To find the share of Ta replaced by W that gives Ta3NbC3 (R3m) a density of 13.72 g/cm³ within 0.04 g/cm³, I ran a series of PET-OMat-S calculations with UPET. I could run the calculations only at the following settings: 0, 16.7, 66.7, 83.3 and 100 %.

The starting point was 0 %, where the value came out as 12.74 g/cm³. At the extreme setting used first, the result came out too low. This left settings on one side only, and the following run, at 16.7 %, gave 12.92 g/cm³. According to a linear estimate, the target lies at about 91 %. The run at 83.3 %, as close to this as the settings allow, gave 13.64 g/cm³. The change was in the right direction but too small. A run at 100 % gave 13.83 g/cm³. This search found no suitable setting. For the neighbouring settings 83.3 % and 100 %, the results lie on either side of 13.72 g/cm³, each outside the tolerance. I take 83.3 %, at 13.64 g/cm³, as the closest, and linear interpolation suggests about 90 %.